Selection of a crystal by electron affinity from films that contain oxygen

Which of 14 films that contain oxygen has an electron affinity of 4.23 eV, within 0.20 eV? We calculated the electron affinity with PBE+D3(BJ) in SIESTA 5.4.2, one candidate at a time. The structures entering these calculations had been optimized with PBEsol.

Values of the band gap from earlier calculations are collected for all candidates in the following table.

```
candidate,crystal structure,film,band gap (eV)
Ba2CaB2O6(100),C2/m,4.2 Å,2.53
GeSnO4(100),Cmmm,6.5 Å,1.12
CdO(10-10),wurtzite,9.4 Å,0.47
Si3GeO8(001),Immm,9.1 Å,2.14
GeO2(100),rutile,11.1 Å,1.92
SnO2(0001),P3_121,6.3 Å,1.49
MgSn2O5(001),Cmcm,5.1 Å,0.17
ZnSnO3(001),C2/m,5.9 Å,2.01
SiGeN2O(100),P2_1,9.6 Å,2.87
MgZnO2(11-20),R3m,9.7 Å,2.04
GaInO3(10-10),P6_3/mmc,11.5 Å,1.05
AlInCu2O4(10-10),P-3m1,10.6 Å,0.53
SiO2(001),P4_12_12,5.3 Å,3.53
LiAlO2(11-20),R-3m,5.6 Å,3.55
```

Earlier results for films that contain oxygen show that those with a larger band gap mostly have a smaller electron affinity. This trend was used to guide the choice among the candidates.

The first candidate, MgSn2O5(001), gives an electron affinity of 5.52 eV.

As the result exceeds the target, we turned to a crystal with a larger band gap, namely GaInO3(10-10) (1.05 eV), which yields 4.82 eV.

A straight line through the two most recent results meets the target at a band gap near 1.79 eV. The nearest remaining candidate, GeO2(100) with 1.92 eV, gives 6.25 eV.

Contrary to the rule of thumb, the result for GeO2(100) moved away from the target, indicating that the band gap is not the only factor. To lower the result, we selected a crystal with a larger band gap: SiO2(001), at 3.53 eV. Its calculation yields 4.19 eV.

As this value matches the target within the tolerance, the search ends with this crystal, after four runs in total.